This report covers a search for the strain along [11-20] under uniaxial stress that gives MoP (WC type) a Fermi velocity of 5.851 ×10⁵ m/s within 0.010 ×10⁵ m/s, based on LDA+SOC calculations in GPAW. All structures were first relaxed with PBE and then used as input. Calculations are restricted to the settings -0.8, 0, +0.8 and +1.6 %.

Starting at +1.6 %, the result is 5.748 ×10⁵ m/s. Setting +0.8 % was chosen next. The first run, at the end of the available range, had given a value below the target, which leaves only settings on one side. The run with +0.8 % gives 5.851 ×10⁵ m/s. This is within tolerance of the target, and the search ends.